# Co2NiCu (Pmm2): mean nearest-neighbour distance against biaxial strain in the (001) plane

The task is to determine the biaxial strain in the (001) plane that brings the mean nearest-neighbour distance of Co2NiCu (Pmm2) to 2.4144 Å, allowing a deviation of 0.0040 Å. Each run is an r2SCAN calculation in VASP. Consider only -3.6, -2.4, -1.2 and 0 %, since runs at any other setting are not possible here.

The first run, at -3.6 %, gives 2.3832 Å. The current result is too low. It is known that stretching a crystal usually moves its atoms apart. The search therefore moves to -2.4 %, which gives 2.4129 Å. This lies within the tolerance, and the search ends.